At which biaxial strain in the (010) plane does the strain normal to the plane of MgPb2TeSe2 (Imm2) come to 0.3 %, within 0.1 %? I tried to answer this with MACE-MPA-0 calculations in MACE. I could only run the calculations at -1.5, -0.75, +0.75 and +1.5 %, so the answer has to come from those settings.

I began with -1.5 %, which gives 0.6 %. So far the value was too high. It is well established that a crystal that is stretched in a plane usually gets thinner across it, so the next setting to try was +0.75 %, and it gave -0.3 %. By a straight line through the last two points, the target should lie around -0.75 %. At -0.75 %, the nearest setting, the result is 0.3 %. This falls within the tolerance, and I stopped there.